Among 9 crystals of space group P-3m1, one with a bulk modulus within 1 GPa of 39 GPa is sought. Calculations are performed with r2SCAN+D3(BJ) in VASP 6.6.1 for a single candidate at a time. The candidates and their formation energy, as known from earlier calculations, are given in the table below.

| candidate | formation energy (eV/atom) |
|---|---|
| Zr2SeS3 | -1.79 |
| Mg3Sb2 | -0.48 |
| HfSeS | -1.72 |
| ZrSeS | -1.52 |
| Zr2Se3S | -1.65 |
| Zr3SiS8 | -1.48 |
| Mg3P2 | -0.80 |
| ZrSi3S8 | -0.88 |
| TaPtSe4 | -0.65 |

In earlier results for crystals of space group P-3m1, the crystals with a higher formation energy mostly also have a higher bulk modulus. The search makes use of this.

The search begins with ZrSeS, which gives 36 GPa. Since the result is too low, the search moves to a higher formation energy. The candidate Zr3SiS8, whose formation energy is -1.48 eV/atom, gives 39 GPa. This result matches the target within the tolerance, so the crystal is the one being looked for. The search required two runs.